Mean nearest-neighbour distance of TaVO5 (Pm) as a function of pressure

The mean nearest-neighbour distance of TaVO5 (Pm) was to be brought to 1.822 Å, within 0.001 Å, by choice of the pressure. The runs used PBE in VASP. Only the settings 0, 5, 10, 15 and 20 GPa were available for the runs.

A first run at 0 GPa gave 1.830 Å. With the value so far too high, the search moved to the side indicated by the physics, because pressure usually brings the atoms closer together. The run at 5 GPa gave 1.827 Å.

The last two runs, joined by a straight line, met the target near 13.3 GPa. The next run used 15 GPa, as near as was available, and gave 1.817 Å. A straight line through the last two runs reached the target at about 10.0 GPa. The nearest setting available, 10 GPa, gave 1.822 Å. With this the target was reached within the tolerance. The search took four runs in total.